Search over pressure for In2Ge2O7 (C2/m): the density should come to 5.705 g/cm³ within 0.010 g/cm³. Calculations: PBEsol, GPAW. Calculations can be done at 0, 1.5, 3 and 6 GPa only.

At 0 GPa the calculation gives 5.621 g/cm³. So far the result is too low. Because pressure raises the density, the search moves to 3 GPa. The result there is 5.742 g/cm³.

Drawing a straight line through the last two results gives about 2.1 GPa. 1.5 GPa is the nearest setting and yields 5.681 g/cm³. Result of the search: no suitable setting. The neighbouring settings 1.5 GPa and 3 GPa give results on either side of 5.705 g/cm³, both outside the tolerance. 1.5 GPa comes closest, with 5.681 g/cm³. On a straight line between the two results, 5.705 g/cm³ is reached at about 2.1 GPa.